# Uniaxial stress of Si3N4 (I-43d) as a function of strain along [001] under uniaxial stress

This run series determines the strain along [001] under uniaxial stress at which the uniaxial stress of Si3N4 (I-43d) reaches 7.1 GPa, within 0.7 GPa. Each run is a PBE calculation in ABINIT. Runs are possible only at the following settings: -3, -1.5, +1.5 and +3 %.

Run one uses +1.5 %. It yields 3.6 GPa.

The value so far is too low. Since more stretching needs more tensile stress, the next setting is taken from the side this points to. That setting is +3 %. It gives 7.3 GPa. The result matches the target of 7.1 GPa within the tolerance. No further runs are needed.